To find the pressure at which NaHO (Cmcm) has a lattice parameter b of 11.465 Å, within 0.080 Å, a series of SevenNet-0 calculations was run in SevenNet. Only the settings 0, 1.5, 3 and 6 GPa were available for the runs.

A first calculation at 1.5 GPa returns 11.132 Å. At this point the result is too low. It is known that pressure usually shortens the lattice parameters. This points the search toward 0 GPa, where the value is 11.501 Å. With 11.501 Å at 0 GPa, the target of 11.465 Å is met. The search took two runs.